Which of 11 crystals of space group C2/m has an effective hole mass of 4.052 mₑ, within 0.100 mₑ? To answer this, candidates are calculated one after another using LDA in GPAW. The crystal structures were relaxed beforehand with PBEsol, a different method from the one used for the values here.

Earlier calculations give the following values of band gap for the candidates.

```json
[
  {"candidate": "Si2GePbO8", "band gap (eV)": 1.297},
  {"candidate": "Al10GaInN12", "band gap (eV)": 3.289},
  {"candidate": "Ga2HgSe2", "band gap (eV)": 0.910},
  {"candidate": "Si2GeSnO8", "band gap (eV)": 2.515},
  {"candidate": "Zn3Si2GeN6", "band gap (eV)": 1.460},
  {"candidate": "MgV2O6", "band gap (eV)": 2.439},
  {"candidate": "MgCd2C3N6", "band gap (eV)": 2.361},
  {"candidate": "Mg2CdC3N6", "band gap (eV)": 2.743},
  {"candidate": "Al2O3", "band gap (eV)": 4.567},
  {"candidate": "Si3SnO8", "band gap (eV)": 3.320},
  {"candidate": "RbK5Cl6", "band gap (eV)": 4.767}
]
```

In earlier work on crystals of space group C2/m, those with a larger band gap were mostly found to have a larger effective hole mass. Candidates are picked with this in mind. The search starts with Si2GePbO8, which gives 1.384 mₑ. With the value below the target, a candidate with a larger band gap is needed, and Al2O3 (4.567 eV) gives 4.098 mₑ. With this the search is complete after two runs: this is the crystal required.